Exercise: at which share of Zn replaced by Ag does the mean nearest-neighbour distance of Nb4Zn3Al6Si3 (Pmm2) reach 2.6247 Å, within 0.0005 Å? Calculations with PBEsol in GPAW answer this. Runs are possible only at 0, 33.3, 66.7 and 100 %.

We begin at 66.7 % and obtain 2.6272 Å.
The value is above the target, but one point gives no direction. A second run at 33.3 % gives 2.6245 Å.
This matches 2.6247 Å within the tolerance, which ends the search.